We search 9 crystals that contain potassium for a refractive index of 1.69, within 0.02, and calculate the refractive index for one candidate at a time with LDA in VASP.

Earlier calculations give the band gap of each candidate, as listed below.

```
candidate,structure,band gap (eV)
KHF2,I4/mcm,7.23
KNbO3,P4mm,1.54
KNaH2,P4/mmm,2.12
Cs2KYF6,Fm-3m,6.82
KCl,CsCl type,5.10
Cs3KCl4,Im-3m,4.64
CsKH2F4,I422,6.28
K2SiF6,Fm-3m,7.81
Cs5KCl6,C2/m,5.07
```

The choice follows a trend from earlier results. In crystals that contain potassium, the refractive index is mostly lower when the band gap is larger.

We start with CsKH2F4, whose refractive index comes out at 1.46. The value falls short of the target. We therefore try Cs3KCl4, which has a smaller band gap of 4.64 eV, and obtain 1.75. We fit a straight line to the last two results and obtain a band gap of about 4.98 eV for the target. The closest remaining candidate, Cs5KCl6 with 5.07 eV, gives 1.76. The rule of thumb fails for Cs5KCl6, whose result lies further from the target. Clearly the band gap does not tell the whole story, and the search goes on. Since the last value is too high, the next candidate is KCl, with a larger band gap of 5.10 eV. We obtain 1.68. The result falls within the tolerance, so this is the crystal the search is after.